Calculations with PBEsol, run in the unnamed code, are used here to find the pressure that brings the shortest interatomic distance of VI3 (P6_3/mmc) to 2.705 Å within 0.002 Å. Not every setting is open to calculation. Runs can be carried out at 0, 0.3, 1.5 and 3 GPa only.

The first run, at 0 GPa, gives 2.740 Å. The result so far is too high, and physics points the way: pressure usually brings the atoms closer together. Moving accordingly to 0.3 GPa gives 2.736 Å. Drawing a straight line through the last two results points to roughly 2.63 GPa. The closest setting on offer, 3 GPa, yields 2.706 Å. That meets the target within the tolerance, so no further runs are needed.